Our question concerns Sc3InB (Pm-3m): for which pressure is its density equal to 4.580 g/cm³, within a tolerance of 0.030 g/cm³? We answer it by calculation, using the chgnet package with CHGNet 0.3.0. Only the settings 0, 3, 6 and 12 GPa are available for the calculations.

Our starting point is 0 GPa, which gives 4.260 g/cm³. The value so far is too low. We know that pressure raises the density, so the next setting to try is 3 GPa. It gives 4.440 g/cm³. A straight line through the last two results reaches the target at about 5.3 GPa. The nearest available setting is 6 GPa, which gives 4.581 g/cm³. The value of 4.581 g/cm³ at 6 GPa lies within the tolerance of the target, 4.580 g/cm³, so no further runs are required. The search took three runs.

The table below lists all the runs described above, in the order in which they were carried out.

\begin{tabular}{lr}
\hline
pressure (GPa) & density (g/cm³) \\
\hline
0 & 4.260 \\
3 & 4.440 \\
6 & 4.581 \\
\hline
\end{tabular}